**Search over biaxial strain in the (001) plane for a target mean nearest-neighbour distance of ZnGa2S4 (I-4)**

The aim was to find the biaxial strain in the (001) plane at which the mean nearest-neighbour distance of ZnGa2S4 (I-4) reached 2.3405 Å, within 0.0007 Å. This was determined by calculations with PBE in SIESTA. Only the settings -2, -1, 0, +1 and +2 % were accessible to the calculations.

At -2 %, the initial calculation yielded 2.3320 Å.

The current value was too low, and because stretching a crystal usually moves its atoms apart, the search turned to the side this implied. At -1 % the result was 2.3367 Å.

The last two results, joined by a straight line, pointed to roughly -0.2 %. Since 0 % was the nearest available setting, the run was made there, giving 2.3406 Å.

This met the target of 2.3405 Å within the tolerance, and no further runs were made.